# Screening films with (11-20) faces that contain selenium for a prescribed electron affinity

This search goes through 11 films with (11-20) faces that contain selenium to find an electron affinity of 4.331 eV within 0.030 eV. The calculations use PBEsol in the unnamed plane-wave code, one candidate at a time.

The table below gives the band gap of each candidate. All values come from earlier calculations.

| candidate | crystal structure | film | band gap (eV) |
|---|---|---|---|
| Zn2CdSe2S(11-20) | P3m1 | 4.0 Å | 2.3 |
| InCuSe2(11-20) | R3m | 8.2 Å | 0.3 |
| Zn5Te4Se(11-20) | R3m | 6.4 Å | 1.5 |
| Cd2TeSe(11-20) | P3m1 | 8.9 Å | 1.5 |
| LiGdSe2(11-20) | R-3m | 8.1 Å | 0.9 |
| K2SeBr2O5(11-20) | – | 12 Å, Se at the surface | 2.3 |
| MgZn4SeS4(11-20) | R3m | 3.9 Å | 2.7 |
| ZnInAsSe(11-20) | R3m | 16.7 Å | 0.8 |
| Zn2Cd3Se2S3(11-20) | R3m | 8.1 Å | 1.7 |
| Zn3Hg2SeS4(11-20) | R3m | 5.9 Å | 1.7 |
| ZnHgSeS(11-20) | P3m1 | 4.0 Å | 2.0 |

We rely on a trend found in earlier results for films with (11-20) faces that contain selenium. A larger band gap there mostly comes with a smaller electron affinity. This trend informs which candidate to try. The search starts with Cd2TeSe(11-20), which gives 4.063 eV. The result is below the target. A smaller band gap is chosen next: ZnInAsSe(11-20), with 0.8 eV, which gives 4.327 eV. This crystal meets the target within the tolerance. The search is complete.